At what biaxial strain in the (001) plane does the mean nearest-neighbour distance of HfTiO4 (I-4m2) reach 1.9758 Å, to within 0.0008 Å? In this example we answer that question with PBEsol calculations in VASP 6.6.1. We are limited to a fixed set of settings here, namely -2.4, -1.6, -0.8 and 0 %, so no other values can be chosen.

We begin at 0 %, which gives 1.9777 Å. So far the value is too high. Since stretching a crystal usually moves its atoms apart, the next setting to try is -1.6 %, which gives 1.9691 Å. With the target bracketed by -1.6 % and 0 %, the next setting is -0.8 %, which gives 1.9737 Å. The search stops here without a setting that works. For -0.8 % and 0 %, which sit side by side among the available settings, the results lie either side of 1.9758 Å but both fall outside the tolerance. The better of the two is 0 %, at 1.9777 Å. A straight line between them crosses the target at about -0.38 %.

Here, in order, is the full list of runs that we have just worked through.

```
strain (%)  mean nearest-neighbour distance (Å)
0                                        1.9777
-1.6                                     1.9691
-0.8                                     1.9737
```